**Shear strain between [010] and [001] as a control on the band gap of Ga3Sb2As (Imm2)**

Using PBE0 in VASP 6.6.1, we searched for the shear strain between [010] and [001] giving a band gap of 1.14 eV for Ga3Sb2As (Imm2), to within 0.01 eV. Structural relaxation had been done separately, with r2SCAN. The search was limited to the settings for which runs were possible, namely 0, +1.8, +3.6 and +5.4 %.

We started at 0 %, which gave 1.34 eV. With the first run at one end of the range and its value too high, the remaining settings all lay on one side. We ran +3.6 % next and obtained 1.25 eV. The previous step fell short, so +5.4 %, further along, came next. It gave 1.15 eV. This met the target: at +5.4 %, the result was 1.15 eV, reached in three runs.